**A search among crystals that contain tellurium for a target volume per atom**

Calculations with PBEsol in VASP 6.6.1 are used to find, among 10 crystals that contain tellurium, a crystal with a volume per atom of 26.39 Å³, within 0.40 Å³. The candidates are treated one at a time. For all candidates, the mean atomic mass is known in advance and is given below.

```
candidate,structure,mean atomic mass (u)
In3AgSb2Te2,P-4m2,119
ZnCdTe2,Pmc2_1,108
Ca6TeCN2,P4/mmm,41
AlGa3Te2Se2S2,P1,71
Be3Cd4Te6Se,Cm,94
Zn3Te2S,P3m1,81
Zn5SnTe6,P3m1,101
Ge2Sb2Te5,P1,114
Li2SnTe3,Cc,86
HgCdTe2,I-42d,142
```

In selecting candidates, use is made of the observation, based on earlier results for crystals that contain tellurium, that a higher mean atomic mass is mostly associated with a larger volume per atom.

As the first candidate, Be3Cd4Te6Se is calculated, yielding a volume per atom of 27.60 Å³. Since the result exceeds the target, the next candidate is chosen with a lower mean atomic mass. This is Li2SnTe3, with a mean atomic mass of 86 u, and its calculation yields 31.59 Å³. Against the expected tendency, Li2SnTe3 takes the value further from the target. Evidently, the mean atomic mass does not determine the outcome on its own. Since the result exceeds the target, the next candidate is chosen with a lower mean atomic mass. This is Ca6TeCN2, with a mean atomic mass of 41 u, and its calculation yields 20.42 Å³. Drawing a straight line through the two most recent results, the target corresponds to a mean atomic mass of roughly 65 u. Among the candidates left, AlGa3Te2Se2S2, with 71 u, lies closest, and its calculation gives 26.53 Å³. As this value is within the tolerance of the target, the search is concluded, and this crystal is the one sought.